Looking through crystals with the rock-salt structure for a given density of states near the Fermi level

I used PBE+D3 in CP2K 2026.2 to find which of 9 crystals with the rock-salt structure reaches a density of states near the Fermi level of 0.47 states/eV per atom. The tolerance was 0.01 states/eV per atom, and each run covered one candidate. From earlier calculations we have the volume per atom for each candidate:

| candidate | volume per atom (Å³) |
|---|---|
| BP | 9.8 |
| LuTe | 27.2 |
| InTe | 30.6 |
| LaSe | 28.0 |
| LuSe | 22.0 |
| LaS | 25.0 |
| LuS | 19.0 |
| InAs | 23.4 |
| SiC | 8.2 |

Among crystals with the rock-salt structure, a larger volume per atom mostly goes with a higher density of states near the Fermi level. That is what earlier results show. It guided my choice here.

The search began with LuS. That gives 0.41 states/eV per atom. This falls short. LuSe has a larger volume per atom, 22.0 Å³, so I tried it next. It gives 0.47 states/eV per atom. This is the one. The search among the crystals stops here.